The question here is at which strain along [0001] under uniaxial stress the volume per atom of GaN (wurtzite) reaches 11.171 Å³, within 0.005 Å³. It is answered with PET-MAD-S 1.6+D3(BJ) calculations in UPET 0.3.1. Calculations for this entry are available only at -1.5, -1, -0.5 and 0 %.

The opening run is made at −1 % and comes out at 11.201 Å³.

The value so far is too high, and since stretching a crystal usually gives it more volume, the next setting to try is −1.5 %, which gives 11.168 Å³. This result lies within the tolerance, and the search ends.